## Finding the uniaxial strain along z that gives MoSi2 (I4/mmm) a chosen pressure

At which uniaxial strain along z does MoSi2 (I4/mmm) reach a pressure of -1.3 GPa, within 0.4 GPa? We answer this with LDA calculations in the unnamed plane-wave code. Any run has to use one of -3, -2.5, -2, -1.5, -1, -0.5, +0.5, +1, +1.5, +2, +2.5 and +3 %.

Starting at +1 %, the calculation yields -2.3 GPa. So far the result is too low. Given that stretching a crystal lowers the pressure in it, -1.5 % is the natural next step, and it gives 3.9 GPa. Linearly, the last two runs point to about +0.60 %. Running at +0.5 %, the nearest available, yields -1.2 GPa. The target of -1.3 GPa is thus met within the tolerance after three runs.